Our aim is a crystal with a formation energy of -0.68 eV/atom, within 0.02 eV/atom, among 9 crystals that contain tin. We calculate candidates one after the other with PBE+D3(BJ) in VASP 6.6.1. Earlier calculations provide the mean nearest-neighbour distance of each candidate, listed below.

| candidate | structure | mean nearest-neighbour distance (Å) |
|---|---|---|
| WSnTeS3 | P3m1 | 2.5627 |
| NbVSn2Te8 | P2/m | 2.8452 |
| TaSn2S6 | P-3m1 | 2.5383 |
| Sn5Se8S2 | P-3m1 | 2.6958 |
| ZrTiSn2S8 | P2 | 2.4745 |
| Pt2SnSe3S3 | Cm | 2.4519 |
| SnPbSb2 | R3m | 2.8627 |
| Sn2Se3S | Cm | 2.6652 |
| GeSn3Se6S2 | P-3m1 | 2.6569 |

The search relies on earlier results for crystals that contain tin, in which a larger mean nearest-neighbour distance mostly comes with a higher formation energy.

1. The search begins with SnPbSb2. Its formation energy is 0.18 eV/atom.
2. We are above the target and move to a smaller mean nearest-neighbour distance: ZrTiSn2S8, at 2.4745 Å, yields -0.96 eV/atom.
3. The linear estimate through the last two points is a mean nearest-neighbour distance of 2.5698 Å. The nearest candidate still open is WSnTeS3, with 2.5627 Å. The result is -0.32 eV/atom.
4. A linear estimate from the last two results suggests a mean nearest-neighbour distance of roughly 2.5131 Å. The closest remaining candidate is TaSn2S6, with 2.5383 Å, whose calculation yielded -0.69 eV/atom.

This is the crystal in question, and the search ends after four runs.